At which biaxial strain in the (110) plane does ZnSe (zinc blende) attain a minimum direct gap of 2.193 eV, to within 0.020 eV? This was determined from HSE03 calculations performed with VASP. All structures used here were relaxed beforehand with PBEsol. Calculations are available only at the following settings: 0, +1, +2 and +3 %.

An initial calculation at 0 % yields 2.321 eV. The first run used the extreme setting and returned a value that was too high. This left settings on a single side of it, of which +2 % was tried next. The result was 2.057 eV. A straight line through the last two runs reaches the target at about +1.0 %. The nearest available setting, +1 %, gives 2.192 eV. The tolerance is thus satisfied, and the search terminates after three runs.